Question: at which biaxial strain in the (010) plane does the density of GeSn (C2/m) reach 6.982 g/cm³, within 0.020 g/cm³? The answer is obtained from r2SCAN calculations in VASP. Calculations are available only at -3.6, -2.4, -1.2 and 0 %.

Starting at 0 %, the value obtained is 6.857 g/cm³.

The result is too low. The next setting, -2.4 %, was taken on the side indicated by the fact that stretching a crystal usually lowers its density. It gave 7.138 g/cm³.

The straight line through the previous two results meets the target at roughly -1.1 %, so the next run is at -1.2 %, the closest setting available. It gives 6.990 g/cm³.

This satisfies the tolerance for the target value 6.982 g/cm³, and the search ends after three runs.